Which of 14 crystals that contain caesium has an effective electron mass of 0.191 mₑ, to within 0.009 mₑ? To answer this, the effective electron mass is calculated with LDA in FLEUR MaX-R8.1 for one candidate at a time. The structures used here are those obtained from a previous relaxation with PBEsol.

Previous calculations supply the following values of the band gap for the candidates.

```
candidate,structure,band gap (eV)
CsBr,rock salt,4.057
CsH,rock salt,1.875
Cs3RbF4,Im-3m,5.936
CsAu,CsCl type,0.794
Cs2TaNbO6,P4/mmm,1.317
Cs2SnPbBr3Cl3,Cmmm,0.705
Cs3RbBr4,Im-3m,3.976
CsI,rock salt,3.665
CsK3H4,Pm-3m,2.171
Cs3RbCl4,Im-3m,4.734
Cs2AgBiBr6,Fm-3m,1.031
Cs2Pb2BrCl5,Cmmm,1.826
CsF,rock salt,5.187
CsPbBrCl2,P4/mmm,1.468
```

For crystals that contain caesium, earlier results suggest that a larger band gap usually accompanies a larger effective electron mass, and the candidates are chosen with this in mind.

The search begins with Cs2SnPbBr3Cl3, whose effective electron mass is calculated to be 0.139 mₑ.

The result lies below the target. A candidate with a larger band gap is therefore selected, namely CsPbBrCl2, at 1.468 eV, and its calculation yields 0.196 mₑ.

The result matches the target of 0.191 mₑ, so this crystal is the one sought.